## Identification of a crystal with a prescribed band gap among crystals that contain oxygen

To identify which of 9 crystals that contain oxygen reaches a band gap of 1.96 eV within 0.10 eV, the band gap is calculated candidate by candidate with PBE+D3 as implemented in VASP 6.6.1. The geometries used here had been obtained beforehand by relaxation with PBE. The mean atomic mass is already known for each candidate and is listed in the following table.

| candidate | mean atomic mass (u) |
|---|---|
| BiSbO4 (P-4m2) | 65.79 |
| MgZn3O4 (Cm) | 35.56 |
| SiGeO4 (P2_1/c) | 27.45 |
| Ga2O3 (R-3) | 37.49 |
| SrGeO3 (R32) | 41.65 |
| Zn2CdO3 (Cmc2_1) | 48.53 |
| ZnSnO3 (Pnma) | 46.42 |
| HgPbO2 (Pmma) | 109.95 |
| GeSnO4 (P2_1/c) | 42.56 |

For crystals that contain oxygen, it is known from earlier results that the band gap is mostly smaller where the mean atomic mass is higher. This relation served as a guide in the search.

Calculation of Zn2CdO3 as the first candidate yields 0.27 eV.

The result lies below the target. Accordingly, SiGeO4, whose mean atomic mass of 27.45 u is lower, is calculated next and gives 2.67 eV.

The last two results, joined by a straight line, indicate a mean atomic mass of approximately 33.69 u. The candidate closest to this, MgZn3O4 (35.56 u), gives 1.34 eV.

No further crystal was identified. From the results obtained so far and the rule used to guide the search, the desired crystal is expected to have a mean atomic mass between 27.45 u and 35.56 u, yet none of the remaining candidates falls in this interval. The closest value was found for MgZn3O4, at 1.34 eV.